## Search for the strain along the line at right angles to a shortest lattice vector under uniaxial stress that gives MoSeS (single layer) a target minimum direct gap

The question is at which strain along the line at right angles to a shortest lattice vector under uniaxial stress the minimum direct gap of MoSeS (single layer) reaches 1.668 eV, within 0.004 eV. Calculations with PBE in SIESTA 5.4.2 answer it. The geometries come from a prior relaxation with PBEsol. No runs can be made at settings other than 0, +0.5, +1 and +2 %.

At 0 %, the first run gives 1.712 eV. Run 1 used the outermost setting. The value was above the target. Settings past this end do not exist. The search therefore continues inward with +1 %. This run gives 1.670 eV. This value is within the tolerance around the target of 1.668 eV. The search is complete after two runs.